Which of 10 films with (11-20) faces that contain oxygen has an ionisation energy of 4.85 eV, within 0.08 eV? Candidates are calculated one by one with LDA in CP2K 2026.2. Earlier calculations supply mean nearest-neighbour distance for all candidates, listed below.

| candidate | crystal structure | film | mean nearest-neighbour distance (Å) |
|---|---|---|---|
| Y2O3(11-20) | P-3m1 | 3.6 Å | 2.09 |
| Zn5Cd3Sn2O10(11-20) | – | 8 Å, Sn at the surface | 1.97 |
| ScZnAlO4(11-20) | R3m | 4.9 Å | 1.83 |
| Mg2Zn5Cd3O10(11-20) | – | 8 Å, Mg at the surface | 1.95 |
| ZnCdO2(11-20) | – | 8 Å, Cd at the surface | 1.97 |
| LaYO3(11-20) | P3m1 | 7.6 Å | 2.20 |
| LaCuO2(11-20) | R-3m | 3.9 Å | 1.88 |
| CdGeO3(11-20) | R-3c | 7.9 Å | 1.91 |
| Zn5Cd3Hg2O10(11-20) | – | 8 Å, Hg at the surface | 1.95 |
| KScO2(11-20) | R-3m | 4.8 Å | 2.18 |

Guide for the selection: in earlier results for films with (11-20) faces that contain oxygen, mean nearest-neighbour distances and ionisation energies mostly move in opposite directions.

CdGeO3(11-20) is run first and gives 6.87 eV.

The result is above target, so KScO2(11-20), with a larger mean nearest-neighbour distance of 2.18 Å, is next. It gives 3.93 eV.

From a linear estimate, the target lies at a mean nearest-neighbour distance of about 2.10 Å. Y2O3(11-20) has 2.09 Å and yields 4.85 eV.

The result is close enough to 4.85 eV, so this crystal is the one. Search finished.